At which share of O replaced by Se does CaO (rock salt) reach a shear modulus of 68.03 GPa, within 4.00 GPa? PBEsol calculations in Quantum ESPRESSO 7.5 answer this. The available settings are 0, 25, 75 and 100 %, and no others.

First, at 25 %, the result is 57.95 GPa. Too low, but which way to go is not yet known. At 75 %: 39.30 GPa. Reversing direction, the run at 0 % gives 80.18 GPa. No setting meets the tolerance. 0 % and 25 % are neighbours whose results bracket 68.03 GPa, and the closer one is 25 % (57.95 GPa). Linear interpolation puts the target near 14 %.

In order, the runs were as follows.

| share replaced (%) | shear modulus (GPa) |
|---|---|
| 25 | 57.95 |
| 75 | 39.30 |
| 0 | 80.18 |